### A search over thickness of a film with (110) faces for a target mean nearest-neighbour distance in PbSe (rock salt)

At which thickness of a film with (110) faces does PbSe (rock salt) reach a mean nearest-neighbour distance of 2.83 Å, within 0.01 Å? We determine this by LDA calculations with VASP 6.6.1. The runs can only be carried out at the following settings: 4.4, 8.7, 13.1 and 17.4 Å.

We start at 4.4 Å and obtain 2.79 Å. The first run used a setting at one end of the available range, and its result came out too low. Only settings on one side are left to try, so the next run uses 13.1 Å. It gives 2.86 Å.

The target lies between the results at 4.4 Å and 13.1 Å, so we try 8.7 Å, which lies between them. It gives 2.83 Å. The result is within the tolerance, which completes the search. In total we made three runs.

For reference, all runs are collected in the following table in the order they were carried out.

<table>
<tr><th>thickness (Å)</th><th>mean nearest-neighbour distance (Å)</th></tr>
<tr><td>4.4</td><td>2.79</td></tr>
<tr><td>13.1</td><td>2.86</td></tr>
<tr><td>8.7</td><td>2.83</td></tr>
</table>